# Which of the crystals of three elements has the effective hole mass we are after?

Here the goal is an effective hole mass of 0.722 mₑ, to within 0.020 mₑ, and the candidates are 10 crystals of three elements. Using PBE+D3(BJ) in VASP, we calculate them one at a time. We can start from earlier results, which give the following values of band gap for the candidates.

| candidate | structure | band gap (eV) |
|---|---|---|
| Al2SbAs | Pmc2_1 | 0.910 |
| Hf3SnS8 | P2/m | 0.443 |
| Sc2Te2Se | R3m | 0.408 |
| GaInSe2 | P6_3mc | 0.395 |
| TiSnI8 | P2 | 0.470 |
| Be2Br3Cl | Cm | 5.509 |
| ZrBrN | Pmmn | 1.810 |
| Zr4SeS7 | Pm | 0.660 |
| Hf5SeS9 | P3m1 | 0.406 |
| Ga3P3H2 | R3m | 1.432 |

Among crystals of three elements, a larger band gap has mostly gone together with a larger effective hole mass in earlier results. That helps decide which candidate to try.

First up is Al2SbAs, and its effective hole mass is 0.252 mₑ. That is too low, so the next pick has a larger band gap: ZrBrN, at 1.810 eV. It gives 0.710 mₑ. This crystal fits the target of 0.722 mₑ, and the search ends here.